Among 15 crystals that contain carbon, I want the one whose effective electron mass comes to 0.497 mₑ within 0.050 mₑ. The effective electron mass is calculated with PBEsol in GPAW 26.7.0, candidate by candidate.

Earlier calculations give the following band gap for the candidates:

```
candidate           band gap (eV)
Si5SnC6 (Pm)                  0.8
VAlC2 (R3m)                   0.8
Sn5PbC6 (P3m1)                0.4
CuBiC2O6 (R-3)                1.1
MgGeCS (Pmm2)                 0.4
Mg2Ge2SeC2S (Fmm2)            0.4
K2MgC2O6 (R-3m)               4.1
CsLuScAsC (P4_2mc)            0.5
Ca5Mg3C16 (Fmmm)              1.7
HfSi4C5 (P3m1)                1.1
Na4PdPtC4 (P-3m1)             0.5
CsCSN (Pnma)                  4.2
KCdCO3F (P-6m2)               2.0
Hf2Si3C5 (P3m1)               1.1
GeC3O8 (C2)                   3.9
```

I go by a trend from earlier results for crystals that contain carbon: the ones with a larger band gap mostly also have a larger effective electron mass.

First candidate: Sn5PbC6. Its effective electron mass comes out as 0.049 mₑ.

That is below the target. I move to a larger band gap and take Ca5Mg3C16 (1.7 eV), which gives 0.478 mₑ.

This is the crystal I was looking for, and the search ends after two runs.